To find which of 13 crystals that contain phosphorus has an elastic constant C13 of 44.93 GPa within 2.00 GPa, candidates are calculated singly with PBEsol in the unnamed plane-wave code. The table lists the volume per atom of each candidate from earlier calculations.

| candidate | structure | volume per atom (Å³) |
|---|---|---|
| Ga6AsPN4 | P3m1 | 14.3 |
| Ba2Ag2SbP | P-6m2 | 27.8 |
| Al3Sb2P | P3m1 | 26.1 |
| W3P2C | R32 | 13.0 |
| SrVP2 | I4/mmm | 18.9 |
| Sc2PC2 | I4/mmm | 12.4 |
| Cu2AgPSe4 | I-42m | 21.2 |
| AlIn3Sb3P | R3m | 30.6 |
| In6PN5 | P3m1 | 16.9 |
| B3SbAsP | P3m1 | 14.3 |
| CsTi2PC | P4mm | 23.8 |
| In3SbP2 | I-4m2 | 28.2 |
| In2AsP | I-42d | 26.7 |

Earlier results for crystals that contain phosphorus show that those with a larger volume per atom mostly have a lower elastic constant C13. This trend guided the choice of candidates. First, Sc2PC2 is calculated: 47.61 GPa. This is too high, so a crystal with a larger volume per atom is next: W3P2C, at 13.0 Å³. It gives 216.04 GPa. W3P2C goes against the rule of thumb and moves away from the target. Other factors than the volume per atom play a part, and the search goes on. Since the value is above the target, AlIn3Sb3P is chosen for its larger volume per atom of 30.6 Å³. Its result is 28.04 GPa. A linear estimate from the last two results gives a volume per atom of about 29.0 Å³. Of the remaining candidates, In3SbP2 (28.2 Å³) is closest. It yields 44.47 GPa. This crystal meets the target of 44.93 GPa, so the search stops here.